This search uses PBE+D3(BJ) in the unnamed plane-wave code to find the biaxial strain in the (001) plane at which CaHBr (P4/nmm) reaches a maximum zone-centre phonon frequency without LO shift of 1008.1 cm⁻¹ within 2.0 cm⁻¹. The available settings are -1, 0, +1 and +2 %. Any answer therefore has to be one of these values.

At −1 %, the starting point, the calculation yields 1036.0 cm⁻¹.

We started at the edge of the range of settings. That result was too high, which left only the settings on one side as candidates. Of these, +1 % came next, with a result of 1008.9 cm⁻¹.

That is close enough to the target of 1008.1 cm⁻¹, and no further runs were needed. In total the search took two runs.